We want the mean nearest-neighbour distance of TlI (single layer) to come to 3.2753 Å, within 0.0030 Å, and ask which biaxial strain in its plane achieves this. The answer comes from r2SCAN calculations in VASP. The choice is restricted to 0, +1.5, +3 and +4.5 %, since these are the only settings at which a run can be made.

Our first calculation is made at 0 %. It gives 3.2931 Å.

Starting at an end of the range gave a value that was too high. That leaves a single direction to search in, and the next choice is +1.5 %. It yields 3.2755 Å.

This result lies within the tolerance, which completes the search.